The biaxial strain in the (11-20) plane at which the volume per atom of CdCu2SnO4 (P-3m1) reaches 14.435 Å³, within 0.010 Å³, was sought by calculations at the r2SCAN level with VASP. For this search, computations are limited to the settings -0.8, 0, +0.8 and +1.6 %.

The starting point was +1.6 %, for which 14.723 Å³ was found. So far the result is too high. It is known that stretching a crystal usually gives it more volume. Accordingly, 0 % is chosen as the next setting, and 14.526 Å³ is obtained. A straight line through the last two runs reaches the target at about -0.74 %. The nearest available setting, -0.8 %, was used next and gave 14.430 Å³. This lies within the tolerance, and the search is ended.